**Looking through crystals that contain barium for a target volume per atom**

You wanted to know which of the 10 crystals that contain barium has a volume per atom of 25.54 Å³, within 0.70 Å³. Since the volume per atom has to be calculated for one candidate at a time, I ran them one after another with PET-MAD-S 1.6 in UPET. The table below lists the mean atomic mass of each candidate, which was already known.

```
candidate    structure  mean atomic mass (u)
Ba4Ti5PbO15     P4/mmm                    49
Ba4SrZr5O15       Cmmm                    53
Ba2ZrTiSe6        Pmm2                    89
Ba2Hf2P3F3       P-6m2                    78
Cs2BaSnI6         P4/m                   128
Ba2Ag2BiSb       P-6m2                   137
BaHfGe2Cl           Cc                    99
Ba4Nb2O9        P6_3/m                    59
BaPdAs           P-6m2                   106
Ba2HfPbO6       P4/mmm                    76
```

For crystals that contain barium, earlier results show the mean atomic mass and volume per atom mostly rise together: where the mean atomic mass is higher, the volume per atom is mostly larger as well. That guided the choice.

For Cs2BaSnI6, the first one I calculated, the result was 51.73 Å³. To bring the value down, the next candidate needed a lower mean atomic mass, so I took Ba4Nb2O9 (59 u), which gave 17.71 Å³. A linear estimate from the last two results gives a mean atomic mass of roughly 75 u, so I took Ba2HfPbO6, the nearest of those left at 76 u, and got 15.19 Å³. Contrary to the rule of thumb, Ba2HfPbO6 took the value further from the target, which shows that the mean atomic mass does not decide everything. The search went on nonetheless. To bring the value up, the next candidate needed a higher mean atomic mass, so I took BaPdAs (106 u), which gave 26.16 Å³. That makes this crystal the one being looked for, and the search stops here.